# Which pressure gives BaCd2S3 (Cmmm) the lattice parameter a we want

I ran PBEsol in VASP 6.6.1 to find the pressure at which BaCd2S3 (Cmmm) reaches a lattice parameter a of 5.11 Å. The tolerance was 0.01 Å. Any run would have to use one of 0, 1, 2 and 4 GPa.

The first run, at 0 GPa, gives 5.21 Å. Right now the value is too high. Since pressure usually shortens the lattice parameters, I moved to 1 GPa. The value there is 5.18 Å.

A linear estimate through the last two runs points to about 3.3 GPa. 4 GPa is the nearest setting available, and it gives 5.11 Å. That result meets the target within the tolerance. No further runs are needed.

For reference, this is the full list of runs in order.

| pressure (GPa) | a (Å) |
|---|---|
| 0 | 5.21 |
| 1 | 5.18 |
| 4 | 5.11 |